Using PBEsol in VASP, we work through 10 crystals of space group P2/m that contain platinum, one at a time, in search of a mean nearest-neighbour distance of 2.599 Å within 0.030 Å.

Each candidate comes with a known mean atomic mass, collected in the table below.

| candidate | mean atomic mass (u) |
|---|---|
| PtSnTe2S2 | 105.5 |
| Cu2PdPtO4 | 61.6 |
| CoCuPt2 | 128.2 |
| PtSnTe4 | 137.4 |
| PtSnO4 | 63.0 |
| Fe3CoNiPt3 | 108.8 |
| FeCo2Pt | 92.2 |
| CoNi2Pt | 92.8 |
| Al3Cu3AgPt5 | 112.9 |
| Co2CuPtO4 | 55.1 |

For crystals of space group P2/m that contain platinum, earlier results link a higher mean atomic mass to a mostly larger mean nearest-neighbour distance, and the search relies on this link.

1. We calculate FeCo2Pt first and obtain 2.556 Å.
2. The result is too low. A higher mean atomic mass points to CoNi2Pt, with 92.8 u, and the calculation gives 2.542 Å.
3. With CoNi2Pt, the search moves away from the target instead of toward it, so the mean atomic mass is not the only factor. Since the result is too low, the next candidate has a higher mean atomic mass. We choose PtSnTe2S2 (105.5 u) and obtain 2.532 Å.
4. For PtSnTe2S2, the result departs from the target despite the rule of thumb. The mean atomic mass alone does not determine the outcome. Since the result is too low, the next candidate has a higher mean atomic mass. We choose Al3Cu3AgPt5 (112.9 u) and obtain 2.622 Å.

With this value within the tolerance, the search has found its crystal after four runs.